The aim is to find, among 9 crystals of space group P-6m2, a crystal whose maximum zone-centre phonon frequency without LO shift equals 650.7 cm⁻¹ to within 10.0 cm⁻¹. Candidates are evaluated successively by PET-OMAD-S calculations with UPET.

For each candidate, the mean nearest-neighbour distance has been determined in earlier calculations. These values are collected below.

| candidate | mean nearest-neighbour distance (Å) |
|---|---|
| Cd4P2Se | 2.50 |
| TaWBC | 2.14 |
| Ta6AlSiC4 | 2.28 |
| HfGeN2 | 2.26 |
| Ta2V2CN3 | 2.10 |
| Ti2P4Te | 2.40 |
| TaMo2CN2 | 2.18 |
| Na2LiCuSe2 | 2.63 |
| Zn2PI | 2.62 |

The choice of the next candidate is informed by earlier results for crystals of space group P-6m2, in which the maximum zone-centre phonon frequency without LO shift tends to be lower where the mean nearest-neighbour distance is larger. The initial candidate, TaWBC, returns a maximum zone-centre phonon frequency without LO shift of 713.6 cm⁻¹. The result being too high, the search proceeds to TaMo2CN2, whose mean nearest-neighbour distance of 2.18 Å is larger. It returns 655.5 cm⁻¹. Accordingly, this is the crystal in question, and the search ends here.